Goal: pick, from 14 crystals that contain potassium, a crystal with a formation energy of −1.0807 eV/atom within 0.1000 eV/atom. The formation energy comes from PBE runs in CP2K 2026.2, one candidate at a time.

Earlier calculations give the volume per atom of each candidate, as listed below.

```json
[
  {"candidate": "K6NbSbSe8 (R3)", "volume per atom (Å³)": 34.0},
  {"candidate": "KScHf2O6 (P4/mmm)", "volume per atom (Å³)": 13.2},
  {"candidate": "KNbS3 (R3m)", "volume per atom (Å³)": 24.5},
  {"candidate": "K2LaLuTe4 (C2/m)", "volume per atom (Å³)": 37.7},
  {"candidate": "KTiO3 (P4mm)", "volume per atom (Å³)": 15.5},
  {"candidate": "KLiTa2O6 (Pmm2)", "volume per atom (Å³)": 12.7},
  {"candidate": "K2PtI6 (Fm-3m)", "volume per atom (Å³)": 41.9},
  {"candidate": "KScTi2O6 (Amm2)", "volume per atom (Å³)": 12.3},
  {"candidate": "KHf2InSe6 (Amm2)", "volume per atom (Å³)": 29.2},
  {"candidate": "KBa4P3O (I4/mcm)", "volume per atom (Å³)": 30.7},
  {"candidate": "CsKAu2 (P4/mmm)", "volume per atom (Å³)": 37.1},
  {"candidate": "K2Pb7 (P-3m1)", "volume per atom (Å³)": 37.0},
  {"candidate": "KTaO3 (Amm2)", "volume per atom (Å³)": 12.9},
  {"candidate": "K2NaCl3 (P-3m1)", "volume per atom (Å³)": 29.1}
]
```

Among crystals that contain potassium, those with a larger volume per atom mostly have a higher formation energy, according to earlier results. We use this to choose the next candidate. First, KLiTa2O6 yields −2.7332 eV/atom. That is too low, so the next candidate has a larger volume per atom: KBa4P3O, at 30.7 Å³. It gives −1.2959 eV/atom. From the last two results, a linear estimate gives a volume per atom of about 33.4 Å³. The closest candidate left is K6NbSbSe8 (34.0 Å³), which gives −0.9958 eV/atom. This crystal fits the target of −1.0807 eV/atom, and the search stops here.